## Finding the share of Te replaced by Se that gives MgGa2Te4 (I-4) the formation energy we want

I searched for the share of Te replaced by Se at which the formation energy of MgGa2Te4 (I-4) is -0.50 eV/atom, give or take 0.02 eV/atom, using PBEsol in the unnamed code. For the setting itself, the options are limited to 0, 25, 50, 75 and 100 %.

The first run, at 0 %, gave -0.44 eV/atom. After the first result came back too high at an end of the range, the search could only go one way. 25 % was next in line and returned -0.51 eV/atom. Since that falls inside the tolerance, no further runs were needed. In total it took two runs.